At what share of Ni replaced by Co is the lattice parameter a of Ni3Cu (R-3m) equal to 4.337 Å, within 0.001 Å? We answer with EAM runs in LAMMPS 22 Jul 2025. We may compute the crystal at 0, 16.7, 66.7 and 83.3 % and at no other setting.

Run 1, at 66.7 %, gives 4.349 Å.

Too high. A single run does not tell the direction, so we try 0 % as well and get 4.334 Å.

A straight line through the last two runs reaches the target at about 13 %. The nearest available setting is 16.7 %, which gives 4.338 Å.

Close enough to 4.337 Å, within the tolerance. Done.